The question for Si (Ia-3) is at which share of Si replaced by Ge its volume per atom reaches 18.477 Å³, within 0.200 Å³. We answer it with PBE calculations in GPAW. Keep in mind that the calculations can only be done at 0, 25, 50, 75 and 100 %.

Our first run is at 25 %. It comes out at 19.287 Å³. Since the result is too high and a single run gives no direction, we add a run at 50 %, which gives 20.126 Å³. A linear estimate from the last two points puts the target near 1 %, so we run the closest setting, 0 %, and get 18.515 Å³. Good enough: it is inside the tolerance band around 18.477 Å³, so no further runs are needed.

The table below lists every run from this memo in the order it was carried out.

\begin{tabular}{lr}
\hline
share replaced (\%) & volume per atom (Å³) \\
\hline
25 & 19.287 \\
50 & 20.126 \\
0 & 18.515 \\
\hline
\end{tabular}